The task is to find the strain along a shortest lattice vector under uniaxial stress at which ZrSnSe2S2 (single layer) has a mean nearest-neighbour distance of 2.573 Å, within 0.001 Å, using PBEsol in GPAW. Calculations are available only at the following settings: -2, -1, 0, +1 and +2 %.

Starting at 0 %, the value comes out as 2.581 Å. It is known that stretching a crystal usually moves its atoms apart. As the value is too high, the search moves to −2 % and obtains 2.566 Å. A straight line through the last two runs reaches the target at about −1.1 %. The nearest available setting, −1 %, gives 2.573 Å. This is within the tolerance, which ends the search after three runs.